# A target minimum direct gap among crystals that contain strontium

Which of 9 crystals that contain strontium has a minimum direct gap of 3.6 eV, within 0.1 eV? Candidates are calculated one at a time, using PBEsol+U in VASP 6.6.1. Structure relaxation used a different method: PBE.

The mean atomic mass of all candidates is already at hand:

| candidate | structure | mean atomic mass (u) |
|---|---|---|
| BaSrTi2O6 | P4mm | 42 |
| BaSrHfSnO6 | Pmmm | 62 |
| BaSrTi2O6 | Pm | 42 |
| BaSrHfTiO6 | Pmmm | 55 |
| BaSrZrHfO6 | Pmmm | 59 |
| Sr2TiSnO6 | P4/mmm | 44 |
| SrCaSn2O6 | P4/mmm | 46 |
| BaSrHf2O6 | Pmm2 | 68 |
| Sr2HfTiO6 | P4/mmm | 50 |

Earlier results for crystals that contain strontium show a trend. Those with a higher mean atomic mass mostly have a larger minimum direct gap. This guides the choice. First up: BaSrTi2O6 (Pm), with a calculated minimum direct gap of 2.7 eV. The result falls short of the target. So the search moves to a higher mean atomic mass, picking BaSrHfTiO6 (55 u). The result is 2.8 eV. Too low. BaSrHfSnO6, with a higher mean atomic mass of 62 u, comes next. It yields 3.2 eV. That is too low. The next candidate has a higher mean atomic mass: BaSrHf2O6, at 68 u. It gives 3.6 eV. The result matches 3.6 eV. This crystal is the answer.